Which of 16 crystals of three elements has a minimum direct gap of 1.144 eV, within 0.100 eV? We compute the minimum direct gap one candidate at a time with r2SCAN+D3(BJ) in VASP 6.6.1.

Earlier calculations give the formation energy of each candidate:

| candidate | structure | formation energy (eV/atom) |
|---|---|---|
| Al6Se5S | Cm | -0.8501 |
| In2TeSe | P6_3mc | -0.5369 |
| In2Ge4O11 | P-1 | -1.6830 |
| AuC2N3 | Cmcm | 0.3594 |
| AlB6N7 | Fmm2 | -1.2910 |
| LaIO | P4/nmm | -3.2647 |
| BaMg2Bi2 | P-3m1 | -0.7719 |
| Mo4Se7S | P3m1 | -0.7854 |
| HfSnS4 | P3m1 | -1.2362 |
| Al3SbP2 | P3m1 | -0.4727 |
| MoTeSe | P6_3mc | -0.5055 |
| AlBN2 | Pmm2 | -1.0061 |
| Hf2Se3S | P3m1 | -1.6445 |
| SnPbO2 | P4mm | -1.4351 |
| W2Se3S | Cm | -0.7006 |
| GaInSe2 | P-3m1 | -0.6421 |

Earlier results for crystals of three elements show that those with a higher formation energy mostly have a smaller minimum direct gap, which guides the choice. For MoTeSe, the first candidate, the result is 1.315 eV. Above the target, hence Al3SbP2 next, whose formation energy of -0.4727 eV/atom is higher. Result: 1.208 eV. That is within tolerance. This crystal is the one looked for, and the search ends.